The question is which of 16 elemental crystals has a Debye temperature of 219 K, within 20 K. We calculate the Debye temperature for one candidate at a time, with optB86b-vdW in VASP.

For each candidate, the mean nearest-neighbour distance is known from previous calculations, as listed here.

| candidate | structure | mean nearest-neighbour distance (Å) |
|---|---|---|
| Ag | fcc | 2.8913 |
| Ru | hcp | 2.6402 |
| Fe | bcc | 2.4282 |
| Cu | fcc | 2.5455 |
| Ge | diamond | 2.4958 |
| C | diamond | 1.5465 |
| Ge | P6_3/mmc | 2.4911 |
| Os | hcp | 2.6863 |
| Pt | fcc | 2.7922 |
| Ru | fcc | 2.6804 |
| Si | I4/mmm | 2.3483 |
| Ni | fcc | 2.4659 |
| Sn | diamond | 2.8559 |
| Ge | I4/mmm | 2.4870 |
| Co | fcc | 2.4649 |
| Si | diamond | 2.3620 |

For elemental crystals, earlier results indicate that the Debye temperature is mostly lower when the mean nearest-neighbour distance is larger. The next candidate is chosen with this in mind.

The first candidate is Ge (diamond). Its Debye temperature comes out as 329 K.

We are above the target and go to a larger mean nearest-neighbour distance: the calculation for Cu, with a mean nearest-neighbour distance of 2.5455 Å, yields 358 K.

The result for Cu moved away from the target, against the rule of thumb. So the mean nearest-neighbour distance is not all that counts. We continue the search. Since we are above the target, we move to a larger mean nearest-neighbour distance. Ru (hcp), at 2.6402 Å, gives 567 K.

Ru (hcp) does not follow the rule of thumb: its result lies further from the target. This shows that the mean nearest-neighbour distance is not all that matters. The search continues. We are above the target and go to a larger mean nearest-neighbour distance: the calculation for Sn, with a mean nearest-neighbour distance of 2.8559 Å, yields 194 K.

A straight line through the two latest points gives a mean nearest-neighbour distance of about 2.8414 Å. The nearest candidate left is Pt (2.7922 Å), which gives 231 K.

This is within tolerance: Pt, with 231 K (target 219 K, five runs in total).